## Tuning the mean nearest-neighbour distance of InAlN2 (P3m1) by strain along [0001] under uniaxial stress

Target: a mean nearest-neighbour distance of 1.9563 Å for InAlN2 (P3m1), within 0.0007 Å. Setting: strain along [0001] under uniaxial stress. Method: PBEsol in VASP. Calculations are available only at -1.5, -0.75, 0, +0.75 and +1.5 %.

The first run, at −0.75 %, gives 1.9499 Å. The value so far is too low. Since stretching a crystal usually moves its atoms apart, the next run uses 0 %. It gives 1.9532 Å.

A linear estimate from the last two runs gives about +0.70 %. We run at +0.75 %, the closest setting, and obtain 1.9567 Å. The result lies within the tolerance. The search ends after three runs.